This section records a search for the strain along [111] under uniaxial stress that brings the mean nearest-neighbour distance of HfTiPb2O6 (Fm-3m) to 2.1149 Å, with a tolerance of 0.0003 Å. All runs use SCAN in VASP. Calculations are available only at the following settings: 0, +1.5, +3 and +4.5 %.

The first run, at +1.5 %, gives 2.1196 Å. This is too high, and one run does not show which way to move, so a second run is made at +4.5 %. It gives 2.1148 Å. This value is acceptable, being within the tolerance, and the search concludes with two runs in all. By interpolation, the value would be exactly 2.1149 Å at about +4.44 %.